At which biaxial strain in the (0001) plane does the c-axis lattice thermal conductivity at 300 K of GeC (wurtzite) reach 192.08 W/(m K), within 3.00 W/(m K)? We answer this with PBEsol calculations in GPAW 26.7.0. The setting can take the values -1, 0, +1 and +2 %, and runs at intermediate settings are not possible.

We start at 0 % and obtain 236.54 W/(m K). This is too high, and one run does not show which way to go. A second run at +1 % gives 213.66 W/(m K). From the last two runs, a linear estimate gives +1.9 %. At +2 %, the closest available setting, the result is 190.87 W/(m K). With this, the target is met and the search is complete.

Table of runs to date, in the order performed:

| strain (%) | c-axis lattice thermal conductivity at 300 K (W/(m K)) |
|---|---|
| 0 | 236.54 |
| 1 | 213.66 |
| 2 | 190.87 |